## Screening crystals of space group P6/mmm for a set elastic constant C33

Using PBEsol in VASP, we calculate the elastic constant C33 of 12 crystals of space group P6/mmm, one at a time, until we find one at 320.59 GPa within 10.00 GPa.

Earlier calculations provide the volume per atom of every candidate, as listed here.

```
candidate,volume per atom (Å³)
CaHg2,24.6
WSe3,31.8
WS3,27.3
YCo3B2,10.5
SrGa2Au3,20.2
MgSc3B8,9.8
FeB2,7.1
InNi,16.8
CrP2,12.5
WO3,15.1
NbGa2,15.7
NiPd,14.4
```

When choosing among crystals of space group P6/mmm, it helps that a larger volume per atom has mostly gone with a lower elastic constant C33 in earlier results for such crystals. We let this guide the search. We begin with SrGa2Au3, which gives 165.44 GPa. We are too low, which points to a crystal with a smaller volume per atom. With 12.5 Å³, CrP2 fits, and it gives 117.04 GPa. Here the rule of thumb did not hold, since CrP2 moved the result away from the target. The volume per atom is only part of the picture, and the search continues. We are too low, which points to a crystal with a smaller volume per atom. With 7.1 Å³, FeB2 fits, and it gives 340.96 GPa. Joining the last two results with a straight line points to a volume per atom of about 7.6 Å³. Among the remaining crystals, MgSc3B8 is closest with 9.8 Å³. It yields 366.14 GPa. The result for MgSc3B8 moved away from the target, against the rule of thumb, so volume per atom is not all that matters. The search goes on. We are too high, which points to a crystal with a larger volume per atom. With 10.5 Å³, YCo3B2 fits, and it gives 325.24 GPa. That makes this crystal the one we wanted, and the search is done.